Finding the strain along [010] under uniaxial stress that sets the minimum direct gap of Mg6SO5 (P2/m)

For Mg6SO5 (P2/m) we seek the strain along [010] under uniaxial stress that brings its minimum direct gap to 3.134 eV, allowing a tolerance of 0.010 eV. The calculations are run with HSE06@PBE in GPAW 26.7.0. Before these calculations were made, each structure was relaxed using PBEsol. We are restricted to the settings -2.25, -1.5, -0.75 and 0 %, since runs are possible at these and at no others.

The opening run is made at 0 %, and it returns 3.208 eV.
The opening run, at an extreme setting, gave too high a value. That leaves settings on a single side. Next is -0.75 %, with a result of 3.132 eV.
This lies within the tolerance, so we are finished after two runs.
Interpolated between the runs, the setting for exactly 3.134 eV comes out at about -0.730 %.